How the strain along [100] under uniaxial stress can be chosen to give W2TeS3 (Pmc2_1) a required density

Our question concerns W2TeS3 (Pmc2_1): for which strain along [100] under uniaxial stress is its density equal to 8.58 g/cm³, within a tolerance of 0.01 g/cm³? We answer it by calculation, using VASP with PBE+D3(BJ). Only the settings -3.6, -2.4, -1.2 and 0 % are available for the calculations.

To begin with, we try 0 %, and the result is 8.51 g/cm³.

Our result is too low, and we use what is known to decide the next step. As stretching a crystal usually lowers its density, the appropriate setting is −1.2 %. With it we obtain 8.58 g/cm³.

This lies within the tolerance, and we stop the search at this point.